### Candidates from cadmium vacancies for a required defect formation energy

The task is to pick out, from 14 cadmium vacancies, a crystal whose defect formation energy is 3.99 eV within 0.10 eV. Candidates are run one after another with SevenNet-l3i5 in SevenNet 0.13.0.

From previous calculations, the outward shift of the neighbours of each candidate is as follows.

```
candidate,crystal structure,defect,mean outward shift of neighbours (Å)
CdO,wurtzite,"Cd vacancy, −1% biaxial strain in the (0001) plane, cell of 35 atoms",0.341
Zn2BeCdS4,P3m1,"Cd vacancy, cell of 31 atoms",-0.242
CdSbO3,R3,"Cd vacancy (site 2 of 2), cell of 29 atoms",0.148
SrCd2As2,P-3m1,"Cd vacancy, +1.2% biaxial strain in the (0001) plane, cell of 29 atoms",0.027
ScInCdO4,R3m,"Cd vacancy, cell of 48 atoms",0.153
CdSe,zinc blende,"Cd vacancy, cell of 31 atoms",-0.243
MgCd2Te2S,I-4m2,"Cd vacancy, cell of 29 atoms",-0.133
In2CdSe4,P-42m,"Cd vacancy, cell of 27 atoms",-0.691
MgCdS2,P3m1,"Cd vacancy, cell of 35 atoms",-0.082
Zn2Cd2TeS3,Pmm2,"Cd vacancy (next to 2 S and 2 Te), cell of 31 atoms",-0.285
MgCdSn2O6,R3,"Cd vacancy, cell of 39 atoms",0.060
Zn2Cd4PdPt,Pmm2,"Cd vacancy (site 1 of 4), cell of 31 atoms",-0.114
ZnCdO2,Pmm2,"Cd vacancy, +1% biaxial strain in the (100) plane, cell of 31 atoms",0.156
ZrHfCd2O6,R3,"Cd vacancy (site 1 of 2), cell of 29 atoms",0.194
```

Past results for cadmium vacancies: where the outward shift of the neighbours is larger, the defect formation energy is mostly higher too. Choosing candidates on that basis. For the Cd vacancy in ScInCdO4, taken first, the calculated defect formation energy is 3.66 eV. Result below target. Next candidate the Cd vacancy in ZrHfCd2O6, whose outward shift of the neighbours of 0.194 Å is larger. It gives 4.15 eV. Result above target. Next candidate the Cd vacancy in ZnCdO2, whose outward shift of the neighbours of 0.156 Å is smaller. It gives 3.98 eV. Match found: this is the crystal that was looked for. Search closed.